At which biaxial strain in the (001) plane does Mg3AsP (Pmm2) attain a minimum direct gap of 1.08 eV, within 0.01 eV? PW91 calculations in FLEUR MaX-R8.1 address this. Before the present calculations, each structure was relaxed with PBEsol. The accessible settings are limited to 0, +1, +2 and +3 %.

The first run, at +1 %, gives 1.17 eV. Above target after one run, the search continues at +2 %, with a result of 1.08 eV. The result agrees with the target of 1.08 eV within the tolerance, and the search is complete.